### ScN (rock salt): share of Sc replaced by Ga required for a specified mean nearest-neighbour distance

Target: a mean nearest-neighbour distance of 2.257 Å for ScN (rock salt), within 0.006 Å. Setting varied: share of Sc replaced by Ga. Each run is calculated with SevenNet-l3i5 in SevenNet. Runs are available only at the following settings: 0, 25, 50, 75 and 100 %.

A first calculation at 25 % gives 2.239 Å. With one result too low and no direction known, the next run goes to 50 %. It gives 2.213 Å. From the last two runs, a linear estimate places the target at about 8 %. At 0 %, the nearest setting available, the result is 2.255 Å. The result matches the target 2.257 Å within the tolerance, so no further runs are needed.